## Finding the share of Sb replaced by P that gives GaIn3Sb4 (Amm2) a chosen formation energy

Suppose we need the formation energy of GaIn3Sb4 (Amm2) to be -0.2178 eV/atom, to within 0.0070 eV/atom. At which share of Sb replaced by P does that happen? Calculations with MACE-MPA-0 in MACE can tell us. You cannot pick any value you like here. Runs are possible at 0, 25, 50, 75 and 100 %, and at no other settings.

To begin, a run at 25 % yields -0.1271 eV/atom.

Too high so far. One run is not enough to tell the direction, so the next calculation is at 50 %, giving -0.1507 eV/atom.

We are moving the right way but have not arrived. A run further on, at 75 %, gives -0.2174 eV/atom.

This result is close enough to the target of -0.2178 eV/atom, and the search stops here after three runs.

The table below lists every run described above, in the order in which it was made.

| share replaced (%) | formation energy (eV/atom) |
|---|---|
| 25 | -0.1271 |
| 50 | -0.1507 |
| 75 | -0.2174 |